At which share of V replaced by Ta does the density of states near the Fermi level of V (bcc) reach 1.57 states/eV per atom, within 0.01 states/eV per atom? Calculations with PBE in GPAW answer this. Before these calculations, each structure was relaxed with PBEsol. Calculations can be run at 0, 25, 50, 75 and 100 % and at no other settings.

The first run, at 50 %, gives 1.53 states/eV per atom.

To find the direction from a result that is too low, a second run is made at 0 %, giving 1.59 states/eV per atom.

From a straight line through the last two results, the target lies near 17 %. At 25 %, the closest available setting, the result is 1.56 states/eV per atom.

The tolerance is met, which completes the search after three runs.